## Finding the pressure that brings Re (hcp) to a chosen density

To find where the density of Re (hcp) comes to 21.527 g/cm³, within 0.030 g/cm³, we vary the pressure and calculate each setting with PBEsol in GPAW. Only the settings 0, 2.5, 5, 7.5 and 10 GPa are available for calculation.

A first calculation at 0 GPa yields 21.264 g/cm³. So far the result is too low, and physics points the way: pressure raises the density. The search therefore tries 2.5 GPa and obtains 21.398 g/cm³.

Drawing a straight line through the two latest points puts the target near 4.9 GPa. At 5 GPa, the nearest setting we can use, the value is 21.529 g/cm³. The value of 21.529 g/cm³ at 5 GPa meets the target, so we stop here, after three runs.